The strain along [1-100] under uniaxial stress required for a target density of TiNbAlC (P-3m1)

Calculations with PBEsol in SIESTA 5.4.2 are used to find the strain along [1-100] under uniaxial stress that brings the density of TiNbAlC (P-3m1) to 5.34 g/cm³, within 0.01 g/cm³. Calculations are available only at the following settings: -1.2, 0, +1.2 and +2.4 %.

Starting at 0 %, the value comes out as 5.30 g/cm³. It is known that stretching a crystal usually lowers its density. As the value is too low, the search moves to −1.2 % and obtains 5.34 g/cm³. The target of 5.34 g/cm³ is thus met within the tolerance, and the search stops here.